Among 11 crystals of space group P-6m2, one is sought whose volume per atom lies within 0.700 Å³ of 16.410 Å³. Candidates are calculated one after the other, using PBEsol in VASP 6.6.1.

The mean atomic mass of each candidate is already known and listed below.

| candidate | mean atomic mass (u) |
|---|---|
| TiMo2N3 | 47 |
| LaZnNi4 | 73 |
| Pb6TeSe5 | 147 |
| ScTi6Ta | 64 |
| Ga2CO | 42 |
| Cr2CN | 33 |
| Zr3HfN4 | 64 |
| Fe2SbTe | 90 |
| W4Mo3N7 | 80 |
| Y2Cd3Pb3 | 142 |
| TiTa2N3 | 75 |

Within crystals of space group P-6m2, the volume per atom is mostly larger where the mean atomic mass is higher. Earlier results show this trend. It guides which candidate comes next. The first candidate is Y2Cd3Pb3. Its volume per atom comes out at 27.459 Å³. This is too high. A crystal with a lower mean atomic mass is next: Fe2SbTe, with 90 u. It gives 16.826 Å³. The crystal meets the target. No further candidates are needed.